Biaxial strain in the (001) plane required for a given mean nearest-neighbour distance of TiMo3N4 (P2/m)

Calculations with PBEsol, carried out in VASP 6.6.1, are used to find the biaxial strain in the (001) plane that brings the mean nearest-neighbour distance of TiMo3N4 (P2/m) to 2.1500 Å, within 0.0020 Å. Runs exist for 0, +1.5, +3 and +4.5 % only.

Starting at 0 % yields 2.1388 Å.

It is known that stretching a crystal usually moves its atoms apart. With the current value too low, the next run uses +1.5 % and yields 2.1511 Å.

The search is complete after two runs, since the result lies within the tolerance.

An exact value of 2.1500 Å corresponds, by interpolation, to about +1.37 %.